### Search over uniaxial strain along z for the volume per atom of Li2S (antifluorite)

Calculations with PBE in the unnamed plane-wave code were used to find the uniaxial strain along z at which the volume per atom of Li2S (antifluorite) came to 15.71 Å³, to within 0.02 Å³. Runs were available for -1, 0, +0.5 and +1.5 %, and only for these.

At 0 %, the starting point, the result was 15.48 Å³.

+1.5 % was run next and gave 15.71 Å³. It lay on the side indicated by physics, since stretching a crystal usually gives it more volume and the value so far had been too low.

This was within the tolerance, and the search ended after two runs.